# Crystals of four elements: selection by longitudinal speed of sound

Among 9 crystals of four elements, a crystal with a longitudinal speed of sound of 6.65 km/s, to within 0.20 km/s, was sought. Candidates were calculated one after another with MACE-MPA-0, using MACE.

For each candidate, the volume per atom obtained in earlier calculations is listed in the table that follows.

| candidate | structure | volume per atom (Å³) |
|---|---|---|
| Ba2AlOsO6 | Fm-3m | 12.78 |
| Mg2SiSnN4 | Ama2 | 12.68 |
| Ba4BiPO | I4mm | 35.58 |
| YSc2In2N5 | R-3m | 12.72 |
| TiNbCN | P4/mmm | 10.47 |
| BiSb2As5Te6 | Pm | 29.30 |
| Sr3TaNb2O9 | P-3m1 | 13.52 |
| Fe3NiAg2Pt6 | C2/m | 14.80 |
| V4Ni4Si3Pb | P-43m | 14.78 |

Earlier work on crystals of four elements had shown a general tendency for a larger volume per atom to accompany a lower longitudinal speed of sound, and the search followed this tendency.

1. For Mg2SiSnN4, the first candidate, the calculated longitudinal speed of sound was 7.61 km/s.
2. The value lay above the target, so the search moved to a larger volume per atom. For V4Ni4Si3Pb, with 14.78 Å³, the calculation gave 5.55 km/s.
3. By a linear estimate from the two latest results, the target corresponds to a volume per atom of about 13.66 Å³. The closest remaining candidate, Sr3TaNb2O9 at 13.52 Å³, yielded 6.58 km/s.

This result identified the crystal that had been sought, after three runs.